Sequential r2SCAN calculations in the unnamed plane-wave code are used to identify, among 12 crystals of space group Pmm2, a crystal with a formation energy of -0.419 eV/atom within 0.090 eV/atom. The mean atomic mass of each candidate is known beforehand and listed below.

| candidate | mean atomic mass (u) |
|---|---|
| In3Cu2Au2Sn | 123 |
| ZnCd2Pt | 121 |
| Zr3Ag3Hg2 | 125 |
| NiPtMo2 | 111 |
| TiPbBi2O6 | 77 |
| HfSi3Ge2Sn2O16 | 38 |
| Ta2NbVN4 | 70 |
| RuW2MoC4 | 77 |
| NaScBi2As2 | 106 |
| Ti2NbMoSi4 | 50 |
| Ti2WMoSi4 | 61 |
| BaSrTiSnO6 | 49 |

Previous results for crystals of space group Pmm2 establish a tendency for the formation energy to be higher where the mean atomic mass is higher. The search makes use of this. The search starts with HfSi3Ge2Sn2O16: -2.331 eV/atom. The value falls short of the target. NiPtMo2, whose mean atomic mass is higher at 111 u, is calculated next. It gives -0.150 eV/atom. A linear estimate in mean atomic mass gives about 102 u. The best match left is NaScBi2As2 (106 u), with -0.458 eV/atom. This crystal is therefore identified as the one sought, and no further candidates are examined.